# Volume per atom of Li3LaBi2 (P-3m1) as a function of biaxial strain in the (0001) plane

This section determines the biaxial strain in the (0001) plane for which the volume per atom of Li3LaBi2 (P-3m1) is 23.3 Å³ within 0.1 Å³. All runs use PBEsol in VASP. Runs are available at -2, -1, 0, +1 and +2 % and at no intermediate or further settings.

Starting at 0 %, the calculated value is 23.6 Å³.

It is known that stretching a crystal usually gives it more volume. With the current value too high, this points to -2 % as the next setting. The run gave 23.0 Å³.

A straight line through the last two runs reaches the target at about -1.0 %. The nearest available setting is -1 %, which gives 23.3 Å³.

Since this is close enough to 23.3 Å³, the search is complete.